# Screening of crystals that contain chromium for a target longitudinal speed of sound

Among 8 crystals that contain chromium, the aim was to find one with a longitudinal speed of sound of 5.26 km/s within 0.10 km/s. The longitudinal speed of sound was calculated for one candidate at a time with SevenNet-l3i5 in SevenNet 0.13.0.

Earlier calculations had given the mean nearest-neighbour distance of every candidate. These values are collected in the following table.

| candidate | structure | mean nearest-neighbour distance (Å) |
|---|---|---|
| ZrCrAgTe4 | P2/m | 2.8279 |
| Ta2Nb2CrN5 | C2/m | 2.0980 |
| Hf2Nb2CrC5 | R3m | 2.2216 |
| CrMoN2 | Cc | 2.0647 |
| Ta7CrN8 | P-3m1 | 2.2201 |
| YCr2B6 | Immm | 1.9315 |
| Hf3CrMo2N6 | P3m1 | 2.1864 |
| Na2CrO2 | Immm | 2.1552 |

For crystals that contain chromium, previous results indicated that a larger mean nearest-neighbour distance was mostly accompanied by a lower longitudinal speed of sound. This trend was used to choose the next candidate. The first candidate was YCr2B6, for which the longitudinal speed of sound came out as 8.75 km/s. The next candidate, Hf2Nb2CrC5, was chosen for its larger mean nearest-neighbour distance of 2.2216 Å, because the previous value was too high. It gave 6.89 km/s. The value was above the target. A crystal with a larger mean nearest-neighbour distance, ZrCrAgTe4 at 2.8279 Å, was calculated next and yielded 2.74 km/s. The search ended without a match. From the results obtained and the rule that guided the search, the mean nearest-neighbour distance of the wanted crystal was expected to lie between 2.2216 Å and 2.8279 Å, but none of the untried candidates fell in that range. The closest result was that of Hf2Nb2CrC5, at 6.89 km/s.